Maximum zone-centre phonon frequency without LO shift of CoSi2 (fluorite) as a function of shear strain between [110] and [001]

We sought the shear strain between [110] and [001] at which the maximum zone-centre phonon frequency without LO shift of CoSi2 (fluorite) reaches 355.09 cm⁻¹ within 1.00 cm⁻¹, using LDA calculations in VASP. Calculations are available only at the following settings: 0, +2.25, +4.5 and +6.75 %.

The search started at +6.75 % with a result of 367.62 cm⁻¹. The first run used the extreme setting and returned a value that was too high. This left settings on a single side of it, of which +4.5 % was tried next. The result was 361.58 cm⁻¹. From a linear estimate based on the last two runs, the target should be reached near +2.1 %. The run at +2.25 %, the nearest available setting, gives 355.14 cm⁻¹. This lies within the tolerance of the target value, and the search therefore stops here.

The complete set of runs is given in the following table, ordered as they were performed.

<table>
<tr><th>strain (%)</th><th>max. phonon at Γ, no LO shift (cm⁻¹)</th></tr>
<tr><td>6.75</td><td>367.62</td></tr>
<tr><td>4.5</td><td>361.58</td></tr>
<tr><td>2.25</td><td>355.14</td></tr>
</table>